# Matching a desired longitudinal speed of sound across crystals of space group P6_3/mmc

To find which of 12 crystals of space group P6_3/mmc reaches a longitudinal speed of sound of 4.04 km/s within 0.20 km/s, the candidates are calculated one after another with the unnamed code at the PBEsol level. Previous calculations have established the mean nearest-neighbour distance for each candidate, and the table that follows gathers these results.

```
candidate,mean nearest-neighbour distance (Å)
Ti3InN2,2.2127
Ta4SiC3,2.2503
ScTi2N,2.3164
TaMoN2,2.1837
Ti3GaN2,2.1761
TiRe2,2.6621
PaPt3,2.8238
Ti3AlN2,2.1855
Cu3Sn,2.6007
Nb3Al3C5,2.0831
VB2,1.8683
Zr2TiN,2.4514
```

Since earlier results for crystals of space group P6_3/mmc show that those with a larger mean nearest-neighbour distance mostly have a lower longitudinal speed of sound, the mean nearest-neighbour distance of each candidate offered a guide to where its longitudinal speed of sound would lie. Beginning with TiRe2, one obtains a longitudinal speed of sound of 5.05 km/s. The value lies above the target, which points to a candidate whose mean nearest-neighbour distance is larger. For PaPt3, with 2.8238 Å, the result is 4.07 km/s. This crystal is therefore the one that was sought, and the search ended there.